This section searches 9 crystals of space group P3m1 for one with an elastic constant C11 of 179.6 GPa. A deviation of 7.0 GPa is allowed. Each candidate is calculated separately with PET-OMat-S in UPET 0.3.1.

The next table shows one value per candidate. It is the mean nearest-neighbour distance, taken from earlier calculations.

| candidate | mean nearest-neighbour distance (Å) |
|---|---|
| AlInB2N4 | 1.70 |
| Co5Ag6Au | 2.64 |
| ZrHfMo4N6 | 2.20 |
| In4SbAs3 | 2.71 |
| CdSnP2 | 2.54 |
| Li2ZnSi3 | 2.51 |
| Sc3Ga5N8 | 2.00 |
| GaBP2 | 2.09 |
| InB2AsP2 | 2.11 |

The choice of candidate follows earlier results. For crystals of space group P3m1, the elastic constant C11 mostly falls as the mean nearest-neighbour distance rises. The first crystal to be calculated is InB2AsP2. It gives 147.4 GPa. The result falls short of the target. The next crystal needs a smaller mean nearest-neighbour distance. Sc3Ga5N8 fits this with 2.00 Å. Its result is 257.8 GPa. The last two results define a straight line. On this line, the target lies at a mean nearest-neighbour distance of about 2.08 Å. The next candidate is GaBP2, with 2.09 Å. It gives 183.4 GPa. The result lies within the tolerance. This crystal is the answer, found after three runs.